## Film height of GaIn3Te2Se2 (single layer) as a function of strain along the line at right angles to a shortest lattice vector under uniaxial stress

The question is this. At what strain along the line at right angles to a shortest lattice vector under uniaxial stress does the film height of GaIn3Te2Se2 (single layer) reach 5.722 Å, within 0.006 Å? We answer it with PET-OMAD-S calculations in UPET 0.3.1. Calculations can be run at -2, -1, 0, +1 and +2 %, and at no other setting.

We start at 0 %. The result is 5.663 Å. The value is below the target. To find out which way to move, we add a run at +2 %. This gives 5.604 Å. A linear estimate from the last two points puts the target near −2.0 %. We run at −2 %, the closest setting on offer, and get 5.721 Å. That lies within the tolerance. The search is complete after three runs.